To find which of 11 crystals that contain lanthanum has an elastic constant C11 of 140.33 GPa within 9.00 GPa, I calculated the elastic constant C11 for one candidate at a time with MACE-MPA-0 in MACE 0.3.16. For each candidate, the mean nearest-neighbour distance is known from earlier work. The table lists them.

| candidate | mean nearest-neighbour distance (Å) |
|---|---|
| La6LuYO12 (R-3) | 2.31 |
| Ca2LaRuO6 (R-3) | 2.10 |
| La4Y2O9 (R3) | 2.36 |
| LaPtBi (half-Heusler) | 3.01 |
| La2InBiO6 (P-6m2) | 2.27 |
| Li2LaAl (Heusler) | 3.01 |
| YbLaTi2O6 (P4/mmm) | 2.10 |
| LaSi6 (P4/nbm) | 2.58 |
| La2ZnGaNi8 (P-6m2) | 2.53 |
| Cs2NaLaCl6 (P4/mmm) | 3.01 |
| LaScAl2O6 (P4/mmm) | 2.00 |

What helps in picking candidates is that, for crystals that contain lanthanum, earlier results mostly pair a larger mean nearest-neighbour distance with a lower elastic constant C11. For YbLaTi2O6, the first one tried, the elastic constant C11 is 333.66 GPa. To bring the value down, the next candidate needs a larger mean nearest-neighbour distance. That is LaPtBi, with 3.01 Å, which gives 124.93 GPa. The result is below the target, so I moved to a crystal with a smaller mean nearest-neighbour distance, namely LaSi6 (2.58 Å). That gives 139.80 GPa. So this crystal is the one, found after three runs.